The aim is to find the thickness of a film with (11-20) faces at which the surface energy of NaAlSeS (R3m) reaches 0.741 J/m², within 0.004 J/m². Calculations with LDA in SIESTA are used to answer this. The choice is limited to 5.4, 9, 12.6 and 16.2 Å, because runs were possible only at these settings.

The search begins at 16.2 Å, and the result there is 0.653 J/m². With the first run at the limit of the range and its value too low, only the settings on the far side were left to try. 12.6 Å came next and gave 0.661 J/m².

The last step went the right way but not far enough, so the next run is at 5.4 Å, further on. It gives 0.742 J/m². This is within the tolerance, so the search ended after three runs.

All of these runs are collected in the following table in the order they were carried out.

<table>
<tr><th>thickness (Å)</th><th>surface energy (J/m²)</th></tr>
<tr><td>16.2</td><td>0.653</td></tr>
<tr><td>12.6</td><td>0.661</td></tr>
<tr><td>5.4</td><td>0.742</td></tr>
</table>